At what biaxial strain in the (001) plane does the mean nearest-neighbour distance of Al3Ga3P2N4 (Cm) come to 1.990 Å, within 0.001 Å? Calculations with PBEsol in VASP 6.6.1 answer this. The available settings are limited to -3.6, -2.4, -1.2 and 0 %.

At 0 %, the first calculation yields 1.994 Å. Our current value is too high, and stretching a crystal usually moves its atoms apart. The search therefore moves to -2.4 %, which gives 1.979 Å. Drawing a straight line through the last two results, we expect the target near -0.6 %. We take the closest available setting, -1.2 %, and get 1.987 Å. Neither -1.2 % nor 0 %, which are neighbours among the settings, gives a result within the tolerance, although the target of 1.990 Å lies between their results. The closest is -1.2 %, with 1.987 Å. A straight line between the two points reaches the target at about -0.7 %.